**Which share of Pt replaced by Cu brings the lattice parameter a of PtSi (Pnma) to its target value**

We have been determining, by calculation with BEEF-vdW in VASP 6.6.1, which share of Pt replaced by Cu gives PtSi (Pnma) a lattice parameter a of 5.614 Å to within 0.007 Å. Only the settings 0, 6.25, 12.5 and 25 % were available for runs, and no values between them have been computed.

At 25 %, the first calculation returned 5.549 Å. Since the first result was too low and had come from a setting at the edge of the range, every remaining candidate lay on a single side of it. The search moved to 6.25 %, and this run gave 5.675 Å.

The last two runs, joined by a straight line, point to about 15.3 %. At 12.5 %, the nearest setting we could use, the calculation gave 5.617 Å. Since this is within the tolerance, the search was complete.